Goal: find, among 13 crystals that contain tin, a crystal whose minimum direct gap is 4.345 eV give or take 0.200 eV. Method: evGW0@r2SCAN, code: VASP, one crystal per run. The atomic positions and cell shapes used here were obtained earlier with HSE06. The candidates and their known mean atomic mass are listed in the table below.

| candidate | structure | mean atomic mass (u) |
|---|---|---|
| Zn2GeSnO6 | R3 | 41.8 |
| TiZn2SnO6 | R3 | 39.3 |
| Ca2SnO4 | I4/mmm | 37.6 |
| CaSn2PbO6 | P4/mmm | 58.1 |
| SrCaSn2O6 | P4/mmm | 46.1 |
| BaSrSnO4 | Cmc2_1 | 58.2 |
| SiSn | P6_3mc | 73.4 |
| HfZn2SnO6 | R3 | 52.4 |
| Si3Sn3N8 | C2 | 39.5 |
| SrSnO3 | Pnma | 50.9 |
| BaCaSn2O6 | P4/mmm | 51.1 |
| SrSnO3 | Imma | 50.9 |
| ZnSnAs2 | I-42d | 83.5 |

To pick candidates we lean on earlier results for crystals that contain tin: those with a higher mean atomic mass mostly have a smaller minimum direct gap.

1. Our first calculation is for ZnSnAs2: 0.658 eV.
2. The result is below the target. We move to a lower mean atomic mass and pick SrSnO3 (Pnma) (50.9 u), which gives 4.204 eV.

This is within the tolerance, so the search ends with this crystal after two runs.